Finding the biaxial strain in the (001) plane at which RuO2 (rutile) has a desired density of states near the Fermi level

To establish the biaxial strain in the (001) plane at which the density of states near the Fermi level of RuO2 (rutile) equaled 0.63 states/eV per atom to within 0.01 states/eV per atom, a series of LDA calculations was run in SIESTA. Only the settings -1, 0, +1 and +2 % were available for the calculations.

The search began at 0 %, which gave 0.55 states/eV per atom. As the value lay below the target and its dependence on the setting was not yet known, a second point at +1 % was calculated. It gave 0.58 states/eV per atom. A linear estimate from the last two runs placed the target near +2.7 %. The run at +2 %, the closest available setting, yielded 0.63 states/eV per atom. The search concluded at +2 %, where the result of 0.63 states/eV per atom met the target, after three runs.